### Finding a crystal with a chosen formation energy among crystals of four elements

Which of these 13 crystals of four elements has a formation energy of −2.5733 eV/atom, within 0.1000 eV/atom? We find out by running PBEsol in VASP on one candidate at a time. We know the volume per atom of every candidate from earlier calculations. The table shows them.

<table>
<tr><th>candidate</th><th>structure</th><th>volume per atom (Å³)</th></tr>
<tr><td>Zn3Hg3Te5S</td><td>P3m1</td><td>29.69</td></tr>
<tr><td>BaTiAl2O6</td><td>R32</td><td>10.76</td></tr>
<tr><td>Al4InSb2As3</td><td>Cm</td><td>26.39</td></tr>
<tr><td>Sc3Si2N3O4</td><td>I-4m2</td><td>9.42</td></tr>
<tr><td>CoNi2PtSi4</td><td>P2_1/m</td><td>12.55</td></tr>
<tr><td>Be3Hg2SeS4</td><td>R3m</td><td>18.70</td></tr>
<tr><td>Mg4SiGeO8</td><td>P3m1</td><td>10.73</td></tr>
<tr><td>Hf2Nb3CN4</td><td>Immm</td><td>10.98</td></tr>
<tr><td>Al5In2Sb5P2</td><td>Cm</td><td>27.72</td></tr>
<tr><td>GaIn3SbP3</td><td>Amm2</td><td>26.09</td></tr>
<tr><td>ZrHfV2Re2</td><td>Pmma</td><td>16.36</td></tr>
<tr><td>ZrSi2GeO8</td><td>Pm</td><td>9.43</td></tr>
<tr><td>Mg2ZnCd2O5</td><td>Cm</td><td>13.42</td></tr>
</table>

If we look at earlier results for crystals of four elements, a larger volume per atom mostly comes with a higher formation energy. We choose the next candidate with that in mind.

We start with ZrHfV2Re2, and its formation energy comes out at −0.3913 eV/atom. Too high. We move to a smaller volume per atom and take ZrSi2GeO8, whose volume per atom is 9.43 Å³. It gives −2.6087 eV/atom. That matches what we want, so this crystal is our answer.